The task is to find the biaxial strain in the (010) plane at which In8TeSeS6 (Cm) has a mean nearest-neighbour distance of 2.566 Å, within 0.001 Å. The runs use PBE in the unnamed code. The set of possible settings is fixed. It consists of -1.5, -1, -0.5 and 0 %.

At −1 %, the first run gives 2.572 Å. Because stretching a crystal usually moves its atoms apart and the current value is too high, the next setting to try is −1.5 %. This yields 2.567 Å. The target was 2.566 Å. This result is within the tolerance, so the search ends.